## Finding the share of As replaced by P that gives Al5GaAs6 (Pmm2) a target lattice parameter a

Problem: find the share of As replaced by P for which the lattice parameter a of Al5GaAs6 (Pmm2) is 3.86 Å, within 0.01 Å. Method: calculations with LDA, carried out in CP2K. We are restricted to runs at 0, 16.7, 50, 83.3 and 100 %.

At 16.7 %, the first calculation gives 3.96 Å. The first result exceeds the target. A second point is needed to see the direction, so we calculate at 83.3 % and get 3.86 Å. This meets the target of 3.86 Å within the tolerance, and the search ends.